The task was to set the biaxial strain in the (10-10) plane so that Ga5SbAs4 (R3m) had a mean nearest-neighbour distance of 2.467 Å, within 0.002 Å. Calculations with GFN1-xTB in tblite answered it. The answer had to come from runs at -3, -2, -1 and 0 %. Those were the only settings allowed.

We started at 0 %. The result was 2.509 Å. Stretching a crystal usually moves its atoms apart. The value so far was too high, so this fixed the side to search. We ran -1 % and obtained 2.494 Å. A linear estimate put the target at about -2.8 %. The next run used -3 %, the nearest setting. Result: 2.466 Å. This was within the tolerance. The search stopped.